The lattice parameter a of LiScF4 (R-3m) is to be brought to 3.6592 Å, within 0.0030 Å. The required pressure is found by runs with PBE, done in Quantum ESPRESSO 7.5. Calculations can be carried out at 0, 1.5, 3 and 6 GPa, and at no other settings.

The starting point is 3 GPa. There, 3.6870 Å is found. The present value is too high. The side to search is set by a known relation: pressure usually shortens the lattice parameters. Accordingly 6 GPa is used. It yields 3.6592 Å. This meets the target: 3.6592 Å at 6 GPa. The total is two runs.